### Finding a target band gap among crystals that contain zinc

Our goal is a band gap of 0.8 eV, within 0.1 eV, among 10 crystals that contain zinc. We run revPBE+D3(BJ) in GPAW 26.7.0 on one candidate at a time. The geometries come from an earlier relaxation with PBEsol. Before starting, here is the mean atomic mass of every candidate, taken as known.

| candidate | structure | mean atomic mass (u) |
|---|---|---|
| ZnCd2TeSe2 | Cm | 95.96 |
| Mg2Zn3O5 | Imm2 | 32.47 |
| ZnHgPbTe3 | Imm2 | 142.66 |
| Rb4SrMgZn2F12 | I4/mmm | 40.63 |
| ZnSiO3 | Pnma | 28.29 |
| ZnSiO3 | Ibam | 28.29 |
| ZnSiO3 | Cm | 28.29 |
| MgZnO2 | P3m1 | 30.42 |
| Zn4Cd8Te4Se5S3 | P1 | 90.09 |
| ZnPbSe2 | R-3m | 107.63 |

Earlier results for crystals that contain zinc show that those with a higher mean atomic mass mostly have a smaller band gap. We use this to guide the choice.

The first candidate is ZnHgPbTe3, and its band gap comes out as 0.6 eV. The value is below the target, so we go to a lower mean atomic mass. ZnPbSe2, with 107.63 u, gives 0.0 eV. The result for ZnPbSe2 breaks the rule of thumb, a reminder that the mean atomic mass is not the only factor. The search continues. We are below the target. The next crystal, Zn4Cd8Te4Se5S3, has a lower mean atomic mass (90.09 u) and gives 0.9 eV. We found it: Zn4Cd8Te4Se5S3 comes out at 0.9 eV, within tolerance, after three runs.